# Screening of crystals of three elements by mean nearest-neighbour distance

A crystal with a mean nearest-neighbour distance of 2.33 Å (tolerance 0.04 Å) is sought among 12 crystals of three elements. Each candidate is calculated in turn, using WC in SIESTA 5.4.2.

For every candidate the mean atomic mass is known beforehand. It is given below.

```
candidate              mean atomic mass (u)
ZnGeN2 (I-42d)                         41.5
LuTaO4 (C2/c)                          70.0
InAgAu2 (Pmm2)                        154.2
TiGe2N4 (R3m)                          35.6
RbO3F (R3m)                            30.5
WMoSe6 (P4mm)                          94.2
Al2NiCu5 (R-3m)                        53.8
LuAuSn (half-Heusler)                 163.5
SiGe2C (Pmm2)                          46.3
Cs2PbSe3 (C2/m)                       118.3
Co3NiSi4 (R3)                          43.5
Si3Ge5Sn2 (I-4m2)                      68.5
```

The selection was guided by earlier results for crystals of three elements, according to which those with a higher mean atomic mass mostly have a larger mean nearest-neighbour distance.

SiGe2C is calculated first: 2.08 Å. This is too low, so a crystal with a higher mean atomic mass is taken next: LuTaO4, with 70.0 u. It gives 1.96 Å. LuTaO4 does not follow the rule of thumb: its result moved away from the target. Factors besides the mean atomic mass matter. Search continued. Since the result is too low, Cs2PbSe3 follows, its mean atomic mass being higher at 118.3 u. It gives 2.92 Å. By the linear estimate, the mean atomic mass should be about 88.6 u. Nearest among the remaining crystals: WMoSe6, 94.2 u, giving 2.35 Å. This crystal is the one sought, and the search ends here.